**Finding the biaxial strain in the (001) plane that gives ZrHfSi2Ge4O16 (C2/m) a target minimum direct gap**

The task is to find the biaxial strain in the (001) plane at which ZrHfSi2Ge4O16 (C2/m) has a minimum direct gap of 1.770 eV, within 0.010 eV. Calculations with PBEsol in Quantum ESPRESSO 7.5 provide the answer. For this task, you pick your runs from -2.25, -1.5, -0.75 and 0 % and from nothing else.

At 0 %, the first calculation yields 1.749 eV.

The first value is too low, and the setting behind it already lies at the edge of the range. The remaining candidates all lie on one side, and -0.75 % comes next. It yields 1.797 eV.

No setting reaches the target of 1.770 eV. The neighbouring settings -0.75 % and 0 % give results on either side of it, but neither lies within the tolerance. The closer one is 0 %, with 1.749 eV. A straight line between the two results crosses the target at about -0.33 %.